My goal was to find, among 11 point defects in crystals that contain selenium, one whose change in volume per atom comes to −1.9 % within 0.2 %. I ran PBE+D3(BJ) calculations in the unnamed plane-wave code for one candidate at a time. Here is the distance to the site's neighbours for each candidate, taken from earlier calculations:

```
candidate  crystal structure                                                                defect  mean distance to neighbours (Å)
W2SeS3                  C2/m                                            Bi-doped, cell of 24 atoms                             2.67
Mo4Se5S3                  Cm                                            Sb-doped, cell of 24 atoms                             2.65
SiSe2                   Ibam                                             P-doped, cell of 36 atoms                             2.24
NbW2Se2S4                 Cm                                                              12.5% Cl                             2.50
SnSeS                  P-3m1                      25% Ta, −0.8% biaxial strain in the (0001) plane                             2.60
GaIn3Se4                  Cm   Pb-doped, +1% biaxial strain in the (10-10) plane, cell of 32 atoms                             2.86
Ge5Se3S7                P3m1                                            Sb-doped, cell of 60 atoms                             2.69
HfTaSeS3                P3m1                                            Nb-doped, cell of 24 atoms                             2.48
ZrHfSe2S2               P3m1  Br-doped, +2.4% biaxial strain in the (0001) plane, cell of 24 atoms                             2.81
WMoTe2Se2               P3m1                                            Sb-doped, cell of 24 atoms                             2.86
ZrSeS                   C2/m                                                               12.5% N                             2.06
```

Earlier results for point defects in crystals that contain selenium show that those with a larger distance to the site's neighbours mostly have a larger change in volume per atom, so I used that to guide my choice.

1. I started with Pb-doped GaIn3Se4, whose change in volume per atom came out at 1.5 %.
2. Too high. Next I took NbW2Se2S4 with 12.5% Cl, whose distance to the site's neighbours is smaller (2.50 Å), and got 0.5 %.
3. The result exceeded the target, and a candidate with a smaller distance to the site's neighbours was chosen, P-doped SiSe2 at 2.24 Å. This gave −0.9 %.
4. That was too high. I tried ZrSeS with 12.5% N next, with a distance to the site's neighbours of 2.06 Å, which is smaller, and found −1.9 %.

That makes this the crystal I was after, matching −1.9 % closely enough.